The question is at which share of S replaced by Se the band gap of HfS2 (CdI2 type) reaches 0.329 eV, within 0.020 eV. Calculations with PBE+D3(BJ) in VASP answer it. Each run must use one of the settings 0, 25, 50, 75 and 100 %.

The search starts at 0 %. The value there is 0.862 eV. The first setting tried was the outermost one available. The value it produced was too high. Only one direction is left open. The next run uses 25 % and returns 0.683 eV. A linear estimate from the last two runs puts the target near 74 %. The run is made at 75 %, the closest setting. The result is 0.377 eV. The last step fell short. Going on to 100 % gives 0.265 eV. Between 75 % and 100 % there is no further setting. Their results enclose the target of 0.329 eV. Each misses the tolerance. The best available result is 0.377 eV, from 75 %. Interpolating linearly gives about 86 % for the target.